### Screening crystals that contain indium for a target band gap

The task was to identify which of 14 crystals that contain indium has a band gap of 1.458 eV within 0.100 eV. The band gap was computed successively for individual candidates with LDA in Quantum ESPRESSO. The structures entering these calculations had been optimized with PBEsol. The candidates and their previously known mean atomic mass are as follows.

```
candidate	structure	mean atomic mass (u)
ScGaInN3	P3m1	45.25
LiInO	P4/mmm	45.92
YSc2InAs4	I4/mmm	74.17
K4TaInCl12	R-3m	48.75
AlGaIn2Sb4	R3m	101.67
Al2GaInO6	Cm	33.45
Zn2AlInP2S2	R3m	49.83
GaInCu2S4	I-4	54.98
In2IBr	Amm2	109.11
InNiCuSn	F-43m	88.94
Al2GaInP4	I-42m	45.30
Zr4In2FeCo2Ni	Amm2	82.69
InI	Cmcm	120.86
Sc2Al3In3O12	R3	35.37
```

Earlier results establish a tendency within crystals that contain indium: those with a higher mean atomic mass mostly have a smaller band gap. The candidates were chosen with this in mind.

1. The first candidate, Zr4In2FeCo2Ni, gives a band gap of 0.000 eV.
2. Since the result is too low, Al2GaInP4, whose mean atomic mass is lower at 45.30 u, was calculated next, giving 1.513 eV.

This agrees with the target of 1.458 eV within the tolerance, so this crystal is the one sought, identified after two runs.